At which biaxial strain in the (0001) plane does the minimum direct gap of BN (P6_3/mmc) come to 3.729 eV, within 0.020 eV? This is determined with PBEsol in FLEUR MaX-R8.1. Prior to these calculations, the structures had been relaxed with rev-vdW-DF2. No settings other than -4.5, -3, -1.5 and 0 % were considered in the runs.

Starting at 0 %, a value of 3.491 eV is obtained. The first run was made at the extreme setting and gave a value that is too low, so only settings on one side remain. The next run, at -1.5 %, gives 3.608 eV.

From the last two runs, a straight line suggests about -3.1 %. The closest setting available is -3 %, which yields 3.725 eV. This result lies within the tolerance, so no further runs are made.